The minimum direct gap of crystals of space group P3m1 that contain phosphorus and a search for a chosen value

Suppose we want a crystal with a minimum direct gap of 1.19 eV, give or take 0.05 eV, among 11 crystals of space group P3m1 that contain phosphorus. We calculate the minimum direct gap of the candidates one by one with PBEsol, using GPAW. The structures themselves come from an earlier relaxation with r2SCAN, not from the method used for the properties. Here are the candidates with their mean atomic mass, which is known in advance.

| candidate | mean atomic mass (u) |
|---|---|
| Al2AsP | 39.96 |
| Ga3AsP2 | 57.67 |
| Ca2Mg4Bi3P | 83.53 |
| AlGa2As2P | 57.87 |
| Ga2AsP | 61.34 |
| B3SbAsP | 43.35 |
| AlIn5As2P4 | 72.90 |
| Al2GaInP4 | 45.30 |
| AlGa5As2P4 | 54.11 |
| AlGa2Sb2P | 73.49 |
| Al3SbAsP | 51.43 |

Earlier results for crystals of space group P3m1 that contain phosphorus show that those with a higher mean atomic mass mostly have a smaller minimum direct gap. We used this to guide our choice of candidates.

The calculation for Ga2AsP, the first candidate, gives 0.97 eV. We need to bring the value up, so the next crystal should have a lower mean atomic mass. We pick Ga3AsP2 (57.67 u) and get 1.20 eV. This crystal is therefore the one we set out to find, with 1.19 eV as the target, and no further candidates needed checking.